Searching crystals of space group R3m that contain antimony for a wanted density

The question was which of 8 crystals of space group R3m that contain antimony had a density of 6.8 g/cm³, within 0.1 g/cm³. We calculated the density one candidate at a time, with r2SCAN+D3(BJ) in VASP 6.6.1.

The mean atomic mass did not need calculating. It was known for all candidates, as follows.

```
candidate,mean atomic mass (u)
AlBSb2,70.33
InBiSb2Te6,133.29
RbK2Au3Sb2,124.76
Sc4SbAs3Te4Se8,83.43
AlGa2InSb4,96.04
GaBSb2,81.01
InBSb2,92.29
AlGa3Sb4,90.40
```

We relied on a trend seen in crystals of space group R3m that contain antimony. Where the mean atomic mass was higher, the density was mostly higher too. The next candidate was picked on that basis. We started with AlGa2InSb4. It gave 5.3 g/cm³. The result was below the target. We chose InBiSb2Te6, whose mean atomic mass was higher at 133.29 u. It gave 6.7 g/cm³. That was within the tolerance, so this crystal was the one sought. No more crystals were tried.